For ZrN (rock salt), I determine with PBEsol calculations in VASP 6.6.1 the share of Zr replaced by Sc at which the lattice parameter b comes to 3.181 Å within 0.003 Å. I could only run calculations at 0, 33.3, 66.7 and 100 %, so the answer is restricted to these settings.

The initial run at 0 % gives a value of 3.221 Å. I began at an extreme of the setting range and obtained a value above the target. That left settings on one side only, and I continued with 33.3 %, which yielded 3.198 Å. A linear estimate from the last two points gives about 58 %. I therefore run at 66.7 %, the nearest available setting, and get 3.183 Å. This is close enough to 3.181 Å to meet the tolerance, and I stopped there.